**Searching crystals that contain thorium for a target maximum zone-centre phonon frequency without LO shift**

Target: a maximum zone-centre phonon frequency without LO shift of 134.61 cm⁻¹ ± 7.00 cm⁻¹, among 10 crystals that contain thorium. Each maximum zone-centre phonon frequency without LO shift is calculated individually with PET-OMat-S in UPET 0.3.1.

The bulk modulus of each candidate is known from earlier calculations:

```json
[
  {"candidate": "Th5Sn3 (P6_3/mcm)", "bulk modulus (GPa)": 69},
  {"candidate": "Th2Cu (I4/mcm)", "bulk modulus (GPa)": 65},
  {"candidate": "ThInTe (P4/nmm)", "bulk modulus (GPa)": 64},
  {"candidate": "ThAl2Au2 (P4/nmm)", "bulk modulus (GPa)": 113},
  {"candidate": "ThIrPb (P-62m)", "bulk modulus (GPa)": 122},
  {"candidate": "ThNi5 (P6/mmm)", "bulk modulus (GPa)": 159},
  {"candidate": "ThFe2 (cubic Laves)", "bulk modulus (GPa)": 69},
  {"candidate": "Th3Na (Cu3Au type)", "bulk modulus (GPa)": 44},
  {"candidate": "ThSb2 (P4/nmm)", "bulk modulus (GPa)": 72},
  {"candidate": "ThCu2 (P6/mmm)", "bulk modulus (GPa)": 95}
]
```

Among crystals that contain thorium, a higher bulk modulus has mostly gone with a higher maximum zone-centre phonon frequency without LO shift in earlier results. The search uses this to pick candidates.

1. For ThNi5, the first candidate, the calculated maximum zone-centre phonon frequency without LO shift is 311.52 cm⁻¹.
2. Since the value is too high, we choose ThSb2, whose bulk modulus is lower at 72 GPa. The result is 134.20 cm⁻¹.

It is the crystal that was looked for, found after two runs.